Pressure and the volume per atom of ZnCdTe2 (P3m1)

Calculations with PET-OMat-S+D3(BJ) in UPET were run to find the pressure that brings the volume per atom of ZnCdTe2 (P3m1) to 31.002 Å³, within 0.200 Å³. At present, runs can be set up at 0, 1.5, 3 and 6 GPa only.

The first run, at 6 GPa, gives 28.145 Å³. It is known that pressure lowers the volume per atom. As the current value is too low, the next setting is 3 GPa, and it gives 29.515 Å³.

Drawing a straight line through the last two results puts the target near -0.3 GPa, so the next run is at 0 GPa. It gives 31.359 Å³. With the target bracketed by 0 GPa and 3 GPa, the run at 1.5 GPa follows, giving 30.363 Å³. No setting reaches the target. The results for the neighbouring settings 0 GPa and 1.5 GPa lie on either side of 31.002 Å³, but neither is within the tolerance. Closest is 0 GPa, at 31.359 Å³. A straight line between the two results crosses 31.002 Å³ at about 0.5 GPa.

The table below gives every run in the order of execution.

| pressure (GPa) | volume per atom (Å³) |
|---|---|
| 6 | 28.145 |
| 3 | 29.515 |
| 0 | 31.359 |
| 1.5 | 30.363 |